**Matching a wanted Young's modulus among crystals that contain silicon**

Which of 11 crystals that contain silicon has a Young's modulus of 92.18 GPa, give or take 8.00 GPa? To answer this, we calculate the Young's modulus of one candidate after another, using HSE06 in VASP 6.6.1. Earlier calculations already give the formation energy for each candidate, as listed in the following table.

```
candidate     structure  formation energy (eV/atom)
CdSiSb2           I-42d                       0.005
Nb4Co4Si3Ge       P-43m                      -0.537
ZrSiO4         I4_1/amd                      -3.342
GaInCdSiAs4         I-4                      -0.312
Mg2SiSnAs4          I-4                      -0.406
CdSiP2            I-42d                      -0.266
SiGeSn2O8         I-4m2                      -1.881
Ga2CdSiAs4        I-42m                      -0.330
CdSiAs2           I-42d                      -0.211
In2CdSiAs4        I-42m                      -0.287
CdSiSbAs     I2_12_12_1                      -0.076
```

For crystals that contain silicon, earlier results suggest that a higher formation energy mostly goes with a lower Young's modulus. This trend helps us decide which candidate to try next. The calculation for Nb4Co4Si3Ge, our first candidate, yields 308.94 GPa. Too high. A crystal with a higher formation energy should bring us closer, so we try CdSiSbAs with -0.076 eV/atom, which gives 77.70 GPa. From the last two results, a linear estimate gives a formation energy of roughly -0.105 eV/atom. Among the candidates left, CdSiAs2 is nearest with -0.211 eV/atom. The result is 92.06 GPa. This crystal is therefore the one we were looking for, and the search ends here.